### C (diamond): setting the volume per atom by biaxial strain in the (001) plane

Our goal here: a volume per atom of 5.728 Å³ for C (diamond), within 0.020 Å³, by choosing the right biaxial strain in the (001) plane. All runs are done with RPBE in ABINIT 10.8.3. The available settings are -1.6, -0.8, 0, +0.8 and +1.6 %. Nothing in between can be computed.

At 0 %, our first calculation gives 5.764 Å³. It helps to remember that stretching a crystal usually gives it more volume. Our value is too high, so −0.8 % is the next setting on the right side, and it gives 5.682 Å³. The target of 5.728 Å³ lies between the results for the neighbouring settings −0.8 % and 0 %, but neither result is within the tolerance. The closer of the two is 0 %, with 5.764 Å³. A straight line between the two results reaches 5.728 Å³ at about −0.35 %.